## Crystals of space group R3m: looking for a chosen electron–phonon coupling constant

Using PBEsol in the unnamed code, we go through 11 crystals of space group R3m one by one, looking for an electron–phonon coupling constant of 0.36 within 0.02. The table below lists the Drude plasma energy for each candidate, taken from earlier calculations.

| candidate | Drude plasma energy (eV) |
|---|---|
| TaMoN | 4.9 |
| ZrVWC2 | 4.2 |
| Hf2InC | 3.9 |
| HfTiC | 3.7 |
| HfVMoC2 | 3.8 |
| TiTaC2 | 4.4 |
| HfTaCN | 7.0 |
| V2GeC | 4.3 |
| ZrVC | 4.4 |
| Ti2SiN | 4.8 |
| TiNbCN | 6.5 |

Past results for crystals of space group R3m point the way: a higher Drude plasma energy has mostly come with a larger electron–phonon coupling constant, and the choice follows from that.

The first candidate is TiTaC2, and its electron–phonon coupling constant comes out as 0.42.

The result is too high, so the next Drude plasma energy should be lower. ZrVWC2 has 4.2 eV. It gives 0.36.

This is the crystal we were looking for, so the search stops here.